We search 13 crystals of space group C2/m for one with a minimum direct gap of 2.34 eV, within 0.10 eV. Each candidate is calculated separately with HSEsol in VASP. All crystal structures had been relaxed with PBE before these calculations.

The mean atomic mass of each candidate is already known:

```
candidate  mean atomic mass (u)
TiSi3O8                   21.68
CaV2O6                    26.44
Sc3InN4                   38.21
HfSi3O8                   32.56
YSc6InN8                  36.59
Pb6Se5S                  139.18
Al2O3                     20.39
KYC4                      29.34
NaCuO2                    29.63
RbKLa2Te4                114.10
SiGe3O8                   31.16
ZrSi3O8                   25.29
Ge3SnO8                   38.72
```

Earlier results show a trend for crystals of space group C2/m. A higher mean atomic mass usually comes with a smaller minimum direct gap. We choose candidates with this in mind. We start with Al2O3, which gives 6.48 eV. This is too high, so we pick a crystal with a higher mean atomic mass: RbKLa2Te4, at 114.10 u. It gives 2.37 eV. This crystal is the one we were looking for.